Finding the pressure that gives GaCuTeO (P3m1) the desired Fermi velocity

The aim here is to find the pressure at which the Fermi velocity of GaCuTeO (P3m1) reaches 4.467 ×10⁵ m/s within 0.010 ×10⁵ m/s, using PBE calculations in FLEUR MaX-R8.1. The calculations start from structures that had already been relaxed with PBEsol. Runs are available at 0, 1.5, 3 and 4.5 GPa and at no other settings, which means the setting in question can only be one of these.

The first run, at 0 GPa, gives 4.371 ×10⁵ m/s.

With the first run placed at an extreme setting and its result too low, the remaining choices all lay on one side of it. The search therefore continued with 3 GPa, and the result there was 4.550 ×10⁵ m/s.

A straight line through the last two runs reaches the target at about 1.6 GPa, so the nearest available setting, 1.5 GPa, is taken next and gives 4.465 ×10⁵ m/s.

This satisfies the tolerance, and the search is complete.